The task is to find, among 15 crystals that contain magnesium, one with a formation energy of −1.72 eV/atom ± 0.08 eV/atom. Candidates are calculated one after another with PBE+D3(BJ) in CP2K 2026.2.

Before the search starts, the volume per atom of the candidates is already available from earlier calculations. The values are collected here.

```
candidate,structure,volume per atom (Å³)
MgAlSe2I,P2/m,27.21
NaMgHI2,P2/m,25.61
NaMgHBr2,P2/m,20.88
MgS2,R-3m,20.62
MgZn2CdTe4,Cm,31.27
MgZn3CdO5,Cm,12.97
MgTl2As2,R-3m,26.72
Mg5Ge3H,I4/mcm,17.90
Mg5Sn2O7,C2/m,12.48
Mg2GeSnO4,Pm,15.16
MgAg,CsCl type,17.78
Mg3SeS2,I-4m2,24.00
MgSiO3,R3c,8.53
NaMgHCl2,P2/m,17.95
MgGeAs2,I-42d,24.81
```

Among crystals that contain magnesium, a larger volume per atom has mostly gone together with a higher formation energy in earlier results. The search uses this as a guide.

Candidate 1 is NaMgHBr2, giving −1.22 eV/atom. Since the value is too high, the next crystal should have a smaller volume per atom. The choice is MgAg, at 17.78 Å³, and it yields −0.23 eV/atom. MgAg takes the value further from the target, not closer, which shows that the volume per atom is only part of the picture. The search carries on. Because the last result exceeds the target, MgSiO3 is taken next for its smaller volume per atom of 8.53 Å³. Its result is −2.65 eV/atom. Assuming a linear relation through the last two results, the target corresponds to a volume per atom of about 12.08 Å³. The remaining candidate closest to this is Mg5Sn2O7, with a volume per atom of 12.48 Å³, and it yields −2.13 eV/atom. A straight line through the last two results puts the target at a volume per atom of about 15.59 Å³. Of the remaining candidates, Mg2GeSnO4 comes nearest (15.16 Å³), and it gives −1.69 eV/atom. That is within the tolerance, so this is the crystal the search was meant to find.